### Adjusting the pressure to reach a target mean nearest-neighbour distance in Ta3Nb4N7 (C2/m)

I looked for the pressure at which Ta3Nb4N7 (C2/m) has a mean nearest-neighbour distance of 2.1571 Å, allowing 0.0006 Å either way, using PET-OMAD-S in UPET. Runs are possible only at the following settings: 0, 1.5, 3 and 6 GPa.

The first run, at 0 GPa, gave 2.1625 Å.

With the result too high, I relied on the fact that pressure usually brings the atoms closer together. That points towards 1.5 GPa, which gave 2.1595 Å.

On a straight line through the two latest runs, the target falls at about 2.7 GPa. The run at 3 GPa, the closest available, gave 2.1567 Å.

As this is within the tolerance, no further runs were needed. The search took three runs in total.